## AlInAsP (R3m): solving for the biaxial strain in the (0001) plane at a wanted mean nearest-neighbour distance

Question: at what biaxial strain in the (0001) plane does the mean nearest-neighbour distance of AlInAsP (R3m) reach 2.4655 Å, within 0.0020 Å? I answered this with GFN1-xTB calculations in tblite. Only -2, -1, 0, +1 and +2 % can be run, and nothing in between.

At 0 % the result is 2.4445 Å. The value so far is too low. Since stretching a crystal usually moves its atoms apart, the next setting to try is +2 %, which gives 2.4643 Å. That is close enough to 2.4655 Å to be within the tolerance, so no further runs are needed.